For InCuO2 (R-3m), we look for the thickness of a film with (11-20) faces that gives a band gap of 0.165 eV within 0.004 eV, using PBEsol calculations in CP2K 2026.2. Runs are possible only at 5, 6.6, 8.3 and 9.9 Å, and the search therefore stays within this set.

Starting at 6.6 Å, we find 0.255 eV. The result exceeds the target. We test 9.9 Å to learn which way the value moves and get 0.156 eV. We narrow the range between 6.6 Å and 9.9 Å with a run at 8.3 Å. It yields 0.165 eV. With this result inside the tolerance around the target of 0.165 eV, the search concludes after three runs.